At what strain along [010] under uniaxial stress is the uniaxial stress of Al2Ru (Fddd) equal to -5.26 GPa, within 0.50 GPa? We answer with LAK runs in VASP 6.6.1. Runs are possible only at -1.5, -0.75, +0.75 and +1.5 %.

Start at -0.75 %: the result is -2.37 GPa. The value is too high. We know that more stretching needs more tensile stress, so -1.5 % is the setting to try, and it yields -4.92 GPa. This is within the tolerance, and the search stops here, after two runs.